To determine the biaxial strain in the (111) plane at which CdSe (zinc blende) attains a minimum direct gap of 0.33 eV, within 0.01 eV, a series of PBEsol calculations was carried out in VASP. Only the settings 0, +0.8, +1.6 and +2.4 % can be examined, as the runs are restricted to these values.

The search begins at 0 %, where the value is 0.47 eV. With the first run placed at one end of the range of settings and its result too high, the remaining candidates all lay on one side, and the following run, at +1.6 %, gave 0.37 eV. A straight line through the last two results reaches the target at about +2.24 %. The nearest available setting is +2.4 %, which gives 0.33 eV. This lies within the tolerance, and the search ended there.